To find which of 9 crystals of two elements came to a band gap of 2.2 eV, within 0.1 eV, candidates were calculated singly in the unnamed plane-wave code with PBEsol+D3(BJ).

The mean atomic mass was already known for each candidate and is listed below.

```
candidate,structure,mean atomic mass (u)
Na2O,antifluorite,21
As2Se,I4_1/amd,76
Na2S,antifluorite,26
Mo5Si3,I4/mcm,71
Rb2S,antifluorite,68
Li2S,antifluorite,15
K2S,antifluorite,37
MoPt2,Immm,162
SnSe,rock salt,99
```

Earlier results for crystals of two elements showed that those with a higher mean atomic mass mostly had a smaller band gap, and this guided the choice of candidates.

1. First, As2Se was taken, giving a band gap of 0.0 eV.
2. Too low. The search moved to a lower mean atomic mass and chose Li2S, at 15 u, which gave 3.1 eV.
3. A linear estimate from the last two results placed the target near a mean atomic mass of 33 u. The closest candidate left was K2S, with 37 u, which gave 2.5 eV.
4. Too high. The search moved to a higher mean atomic mass and chose Rb2S, at 68 u, which gave 2.1 eV.

As this crystal met the target of 2.2 eV, it was taken as the result of the search.